This page records a search for the strain along [1-100] under uniaxial stress that brings the volume per atom of MgZn2O3 (P3m1) to 11.56 Å³ (tolerance 0.01 Å³), using PET-OMAD-S+D3(BJ) in UPET 0.3.1. The only settings available for runs are -3, -2, -1 and 0 %.

At 0 % the result is 11.62 Å³. The result so far is too high. Since stretching a crystal usually gives it more volume, I moved to -1 %, which gives 11.59 Å³.

A straight line through the last two runs reaches the target at about -2.0 %. The nearest setting available is -2 %, which gives 11.56 Å³. This meets the target of 11.56 Å³ within the tolerance, and I stopped after three runs.